### Finding the shear strain between [1-100] and [11-20] at which C (P6_3/mmc) reaches the wanted mean nearest-neighbour distance

The task was to find, by calculation with rev-vdW-DF2 in VASP 6.6.1, the shear strain between [1-100] and [11-20] at which C (P6_3/mmc) has a mean nearest-neighbour distance of 1.420 Å within 0.001 Å. I should say that runs are possible at 0, +1.5, +3 and +4.5 % and at nothing in between.

At 0 %, the first calculation gave 1.424 Å. Next comes +3 %, with a result of 1.410 Å. The reason for this choice is that the first run, at an end of the available settings, gave a value that was too high, which leaves only one side open.

The linear estimate from the two latest runs is about +0.9 %. At +1.5 %, the nearest setting available, the result was 1.417 Å. The search ends without a setting that meets the tolerance. The target of 1.420 Å falls between the results for 0 % and +1.5 %, which are neighbours among the available settings, yet neither is close enough. The nearer one is +1.5 %, with 1.417 Å, and a straight line between the two results reaches the target at about +0.9 %.